The task was to determine the biaxial strain in the (100) plane that brings the density of VInN2Cl2 (Cm) to 3.92 g/cm³ within 0.01 g/cm³. I used PET-MAD-S 1.6+D3(BJ) in UPET 0.3.1 for this. As it stands, we can compute results at -3, -2, -1 and 0 % and at no other settings.

At 0 %, the first calculation gave 3.87 g/cm³. With the result too low, I relied on the fact that stretching a crystal usually lowers its density. That points towards -1 %, which gave 3.92 g/cm³. As this is within the tolerance, no further runs were needed. The search took two runs in total.